At which share of Ta replaced by Hf does the lattice parameter a of TaC (rock salt) come to 4.56 Å? The answer is found by calculations with PBEsol in VASP. A deviation of up to 0.01 Å is accepted. The available settings are limited to 0, 25, 50, 75 and 100 %.

Run one uses 0 %. It yields 4.44 Å. The first run used the setting at one end of the range, and its value is too low. Only settings on one side of it remain. The next run uses 25 %. It gives 4.48 Å. A straight line through the last two runs reaches the target at about 75 %. The nearest available setting is 75 %. The run at 75 % gives 4.56 Å. The target of 4.56 Å is reached within the tolerance. The search stops after three runs.